The task is to locate the biaxial strain in the (001) plane for which the density of Al3GaBi4 (P-43m) equals 6.33 g/cm³, with a tolerance of 0.01 g/cm³. All runs use PET-MAD-S 1.6 in UPET 0.3.1. Because the runs were restricted to -1, -0.5, 0, +0.5 and +1 %, intermediate settings are not considered here.

Starting at -0.5 %, the calculation returns 6.36 g/cm³. It is known that stretching a crystal usually lowers its density. With the current value too high, the search therefore continues at 0 %, where the result is 6.33 g/cm³. Since the target of 6.33 g/cm³ is met within the tolerance, the search stops here.